Finding a crystal with a given density among crystals that contain manganese

The question is which of 13 crystals that contain manganese has a density of 3.982 g/cm³ within 0.200 g/cm³. To answer it, we calculate the density with PBE in VASP 6.6.1, taking the candidates one by one. For each candidate the mean atomic mass is already known, as the following table shows.

| candidate | mean atomic mass (u) |
|---|---|
| MnRh2 (cubic Laves) | 86.92 |
| Mn2C (antifluorite) | 40.63 |
| MnCrSe3 (cubic perovskite) | 68.77 |
| MnB5 (P-6m2) | 18.16 |
| Mn3Ag (Cu3Au type) | 68.17 |
| MnSb (NiAs type) | 88.35 |
| MnO (P6_3/mmc) | 35.47 |
| Mn2PdCl (P4/mmm) | 62.94 |
| MnSn2 (I4/mmm) | 97.45 |
| MnGa3 (Fm-3m) | 66.03 |
| MnO2 (R-3m) | 28.98 |
| MnAs (WC type) | 64.93 |
| MnAl5 (P6/mmm) | 31.64 |

Since earlier results for crystals that contain manganese mostly pair a higher mean atomic mass with a higher density, we can use the mean atomic mass to steer the search among these candidates.

The first candidate is MnO, and the calculation gives a density of 5.291 g/cm³.

As the last result is too high, we pick MnO2, whose mean atomic mass of 28.98 u is lower, and find 4.013 g/cm³.

That falls within the tolerance, so the search ends here with this crystal after two runs.